This memo sets out a search for the pressure giving WMo2N3 (Cmc2_1) a mean nearest-neighbour distance of 2.154 Å within 0.001 Å, using PBEsol calculations in Quantum ESPRESSO. The settings that can be calculated are 0, 2.5, 5, 7.5 and 10 GPa. Values in between cannot be run.

A first calculation at 7.5 GPa yields 2.143 Å. Because pressure usually brings the atoms closer together, a value that is too low points towards 5 GPa. That setting is run next and yields 2.146 Å. A straight line through the last two runs suggests -1.7 GPa. The nearest setting that can be used is 0 GPa, giving 2.154 Å. That lies within tolerance, and no further runs are needed.

The following table summarises every run, in the sequence in which each was made.

| pressure (GPa) | mean nearest-neighbour distance (Å) |
|---|---|
| 7.5 | 2.143 |
| 5 | 2.146 |
| 0 | 2.154 |